# Screening crystals of space group I4/m for a target volume per atom

One candidate at a time, PBEsol calculations in VASP 6.6.1 give the volume per atom of 10 crystals of space group I4/m, until one reaches 14.313 Å³ within 0.100 Å³. For all candidates, the mean atomic mass is known beforehand:

```
candidate  mean atomic mass (u)
Ni2Pt12Ru                 170.6
Sr2ZrHfO6                  54.1
Ti5S4                      40.8
Sr2NiWO6                   51.4
ZnGa2GeO6                  37.3
ZnAl2GeO6                  28.8
Sr2TaGaO6                  52.2
Sc4AlN5                    27.7
ZnIn2GeO6                  46.4
RbRu4O8                    47.5
```

The choice of candidate follows a trend from earlier results for crystals of space group I4/m: where the mean atomic mass is higher, the volume per atom is mostly larger as well. Calculation of ZnAl2GeO6 comes first and gives 10.675 Å³. Too low. The next candidate, Ni2Pt12Ru, has a higher mean atomic mass of 170.6 u and gives 14.362 Å³. The value meets the target 14.313 Å³ within the tolerance, so this crystal is the result of the search.